We have 11 crystals that contain zirconium and want one with an effective hole mass of 0.69 mₑ, give or take 0.06 mₑ. The effective hole mass is calculated with PBEsol, using the unnamed code, for one crystal at a time.

For each candidate, the band gap is known from previous calculations. We list these values first.

```
candidate,structure,band gap (eV)
Sr3ZrSn2O9,Pmm2,1.95
Zr4PdPt3Ge4,P-43m,0.99
ZrSn2Pb3O9,P4mm,1.87
Zr3GeO8,Cmmm,2.31
ZrSi7C8,Pm,1.50
Zr2HfSi3O12,P2,4.79
ZrTi3Ni4Ge4,P-43m,0.67
CaZr2PbO6,I-42m,3.29
Zr2CdPbS6,Pmm2,0.57
Na2La2Zr3O10,I4/mmm,3.24
Zr2TiSn3O9,Amm2,1.95
```

Earlier results for crystals that contain zirconium show that those with a larger band gap mostly have a larger effective hole mass. We use this to guide the choice.

The search starts at Zr2HfSi3O12, and the effective hole mass we obtain is 2.42 mₑ. The result is above the target, so the next candidate should have a smaller band gap. We take Zr4PdPt3Ge4, whose band gap is 0.99 eV, and get 0.43 mₑ. A straight line through the last two results puts the target at a band gap of about 1.49 eV. Of the candidates left, ZrSi7C8 comes nearest, with 1.50 eV, and it gives 1.07 mₑ. After three runs, the search ends without a match. The results so far, together with the rule that guided the search, place the wanted crystal at a band gap between 0.99 eV and 1.50 eV, but none of the untried candidates falls in that range. The closest result was that of Zr4PdPt3Ge4, at 0.43 mₑ.